Target: a minimum direct gap of 5.86 eV, within 0.10 eV, among 12 crystals that contain silicon. Candidates are computed in turn with WC in GPAW. The geometries used here were relaxed with HSE06 beforehand.

Below, the mean atomic mass of each candidate, known in advance.

```
candidate	mean atomic mass (u)
AlSiP3 (Pnma)	29.6
Cd2SiSnP4 (I-4)	61.9
Cu2HgSiS4 (I-42m)	60.5
ZrSiSe4 (I4_1/amd)	72.5
Ca2SiSnP4 (I-4)	43.9
SiGeO4 (P2_1)	27.5
Hf3Si3N8 (C2)	52.3
Si3Sn3N8 (C2)	39.5
LuSiO (R-3m)	73.0
Zr2TiSiO8 (Cmm2)	32.2
ZnCdSi2As4 (I-4)	66.7
SiN2 (Pa-3)	18.7
```

Since a higher mean atomic mass has mostly meant a smaller minimum direct gap for crystals that contain silicon in earlier results, the next candidate is picked by its mean atomic mass.

1. The search starts with Hf3Si3N8, which gives 1.79 eV.
2. To go up, the next choice is SiN2, whose mean atomic mass of 18.7 u is lower. It gives 5.88 eV.

This crystal is the one the search was looking for.